A search among crystals of space group I222 for a chosen formation energy

Goal: a formation energy of −0.42 eV/atom, to within 0.02 eV/atom. The candidates are 8 crystals of space group I222. PET-MAD-S 1.6 calculations in UPET are run for one at a time. Earlier calculations give the mean nearest-neighbour distance of each candidate. The table lists them.

| candidate | mean nearest-neighbour distance (Å) |
|---|---|
| Na4TaSbAs4 | 2.68 |
| GaInTe2 | 2.89 |
| GaInS2 | 2.54 |
| Au2SiPbS4 | 2.30 |
| GaInSe2 | 2.67 |
| Na4VSbAs4 | 2.64 |
| BaTiAg2Se4 | 2.58 |
| CaAu2SiS4 | 2.28 |

Earlier results for crystals of space group I222 show a trend. Those with a larger mean nearest-neighbour distance mostly have a higher formation energy. This guides the choice.

1. For GaInSe2, the first candidate, the calculation gives −0.51 eV/atom.
2. Below target, so the search turns to a larger mean nearest-neighbour distance. Na4TaSbAs4 has 2.68 Å and gives −0.40 eV/atom.

With −0.40 eV/atom, Na4TaSbAs4 meets the target. In total, two runs were made.